The aim is to find the share of Sb replaced by P at which YSb (rock salt) has a shear modulus of 57.87 GPa, within 1.00 GPa. The shear modulus is calculated with PET-OMAD-S in UPET. The available settings are limited to 0, 25, 50, 75 and 100 %.

The search begins at 50 %, with a result of 43.60 GPa. Being below the target, this result alone does not show which way to move. A run at 100 % gives 57.40 GPa. This run is within the tolerance, and the search concludes after two runs.